The question here is simple: which share of Zn replaced by Mg gives Zn4Cd4Te5Se3 (Pm) a lattice parameter a of 7.6815 Å, to within 0.0080 Å? We answer it step by step with PBEsol calculations in VASP 6.6.1. Only the following settings are available for the runs: 0, 25, 50, 75 and 100 %.

A first run at 25 % returns 7.5635 Å. The value is too low, but with only one run we do not yet know which direction to take. A second run at 50 % gives 7.5985 Å. The last step went the right way but not far enough, so we go further, to 75 %. This gives 7.6350 Å. We are getting closer, but not yet there. Going further, to 100 %, gives 7.6833 Å. That falls within the tolerance, and the search is complete.